**Tuning the density of Ti2TaPdSi4 (Pmmm) by pressure**

Which pressure gives Ti2TaPdSi4 (Pmmm) a density of 7.194 g/cm³, within 0.050 g/cm³? Runs with PET-OMAD-S in UPET 0.3.1 settle it. Runs are possible only at the following settings: 0, 5, 10 and 20 GPa.

The search starts at 0 GPa, with a result of 7.102 g/cm³.

The value so far is too low. Since pressure raises the density, the next setting is 10 GPa. It gives 7.547 g/cm³.

Since the target falls between 0 GPa and 10 GPa, a run at 5 GPa follows. It gives 7.333 g/cm³.

Between 0 GPa and 5 GPa the result crosses 7.194 g/cm³, yet neither setting lands within the tolerance. No setting in between is available. The nearest result is 7.102 g/cm³, from 0 GPa. Interpolating linearly gives about 2.0 GPa.